We look for the pressure that brings the lattice parameter c of ZnF2 (rutile) to 3.0997 Å, within 0.0020 Å, using LDA calculations in CP2K 2026.2. We can compute the crystal only at 0, 3, 6, 9 and 12 GPa.

Starting at 0 GPa, we get 3.1105 Å. So far the result is too high, and physics points the way: pressure usually shortens the lattice parameters. The search therefore tries 3 GPa and obtains 3.0988 Å. This result lies close enough to the target of 3.0997 Å, and the search ends after two runs. Interpolating between the runs, exactly 3.0997 Å would fall at about 2.77 GPa.